For MgCdTe2 (P3m1), which strain along [11-20] under uniaxial stress brings the transverse strain to 0.5 %, within 0.1 %? We calculate it with LDA, using VASP. Only -3, -1.5, +1.5 and +3 % are possible settings for a run here.

The first calculation is at +1.5 %, and it gives -0.5 %.

The value so far is too low. Since a crystal that is stretched in one direction usually shrinks across it, the next setting to try is -1.5 %, and it gives 0.5 %.

That is within the tolerance, so the search stops here.